# Change in volume per atom among point defects in crystals that contain molybdenum

Which of 16 point defects in crystals that contain molybdenum has a change in volume per atom of −0.6 %, within a tolerance of 0.1 %? To answer this, the change in volume per atom is computed for each candidate in turn with PET-OMat-S+D3(BJ) in UPET 0.3.1. Previous calculations have established the distance to the site's neighbours of each candidate, and these values are summarized in the table.

| candidate | crystal structure | defect | mean distance to neighbours (Å) |
|---|---|---|---|
| Mo2Se3S | P3m1 | 25% Nb | 2.57 |
| W2Mo2TeSe7 | Cm | Bi-doped, cell of 48 atoms | 2.86 |
| WMo3Te4Se4 | P3m1 | I-doped, cell of 36 atoms | 2.71 |
| MoSe2 | P6_3/mmc | 6.25% P, −3% biaxial strain in the (0001) plane | 2.43 |
| WMo3Se3S5 | Pm | Bi-doped, cell of 24 atoms | 2.85 |
| WMoTe2S2 | Cm | Sb-doped, cell of 36 atoms | 2.82 |
| W2Mo2Se5S3 | P3m1 | In-doped, cell of 36 atoms | 2.68 |
| WMoSeS3 | P3m1 | 11.1% Bi | 2.69 |
| W2Mo3Se7S3 | Cm | P-doped, cell of 30 atoms | 2.44 |
| Mo4Se7S | P3m1 | W-doped, cell of 36 atoms | 2.53 |
| WMo3Se2S6 | Pm | 8.33% Bi | 2.86 |
| W3MoSe4S4 | P-6m2 | 8.33% P | 2.44 |
| WMoSe3S | P3m1 | P-doped, cell of 24 atoms | 2.46 |
| MoTeS | P6_3mc | 25% N | 2.04 |
| W2Mo2Se3S5 | P3m1 | 16.7% I | 2.80 |
| W2Mo2Se7S | Cm | P-doped, cell of 24 atoms | 2.44 |

The choice of candidates rests on earlier findings for point defects in crystals that contain molybdenum, according to which their distances to the site's neighbours and changes in volume per atom mostly increase together. Starting with I-doped WMo3Te4Se4, the calculated change in volume per atom amounts to 0.3 %. As the result is too high, Mo2Se3S with 25% Nb is chosen next, its distance to the site's neighbours of 2.57 Å being smaller. It produces 1.5 %. The result for Mo2Se3S with 25% Nb moved away from the target, contrary to the rule of thumb, which shows that the distance to the site's neighbours does not determine the outcome alone. The search continues nonetheless. Since the value exceeds the target, the search turns to a crystal with a smaller distance to the site's neighbours, namely MoSe2 with 6.25% P (2.43 Å). The result is −0.6 %. The result matches the target of −0.6 %, so this crystal is the one sought, found after three runs.